Target: a volume per atom of 27.56 Å³ ± 0.02 Å³ for Ga4GeSb2Te (I-42m). The setting varied is share of Ga replaced by Al, and each run is a PBEsol calculation in the unnamed plane-wave code. The available settings are limited to 0, 25, 50, 75 and 100 %.

Run 1 is at 100 % and gives 27.88 Å³.
The first run used a setting at one end of the available range, and its value was too high. Only settings on one side therefore remain, and the next is 75 %, which gives 27.79 Å³.
The last two runs, joined by a straight line, point to about 11 %. Taking the nearest available setting, 0 %, gives 27.41 Å³.
A straight line through the last two runs reaches the target at about 30 %. The nearest available setting is 25 %, which gives 27.56 Å³.
This is within the tolerance of the target, so the search ends here.

The table below lists every run described above, in the order in which they were carried out.

```
share replaced (%)  volume per atom (Å³)
100                                27.88
75                                 27.79
0                                  27.41
25                                 27.56
```